In this part I wanted to find out which of 13 crystals of space group Cmmm has a band gap of 1.341 eV, within 0.060 eV. I calculated the band gap for one candidate at a time with PBEsol+U in SIESTA. I started from the known mean atomic mass of the candidates, listed below.

| candidate | mean atomic mass (u) |
|---|---|
| Ti2SnPb3O9 | 65.34 |
| Ba2SrTi3O9 | 43.32 |
| GeSnO4 | 42.56 |
| SiGeO4 | 27.45 |
| TiGeO4 | 30.75 |
| Ba3Ti2SnO9 | 51.36 |
| HfSiO4 | 45.10 |
| NaCoF4 | 26.32 |
| Ba2SrHf2TiO9 | 60.74 |
| Ba2SrHfTi2O9 | 52.03 |
| HfTi2Pb3O9 | 69.32 |
| Ba2SrHf3O9 | 69.45 |
| ZrTi2Pb3O9 | 63.50 |

Among crystals of space group Cmmm, a higher mean atomic mass mostly goes with a larger band gap, according to earlier results. This helped me decide which candidate to try.

I started with Ba2SrHfTi2O9, which gave 2.385 eV. To bring the result down, I went to TiGeO4, which has a lower mean atomic mass (30.75 u). Its result was 1.300 eV. So this is the crystal I was searching for, and I stopped at this point.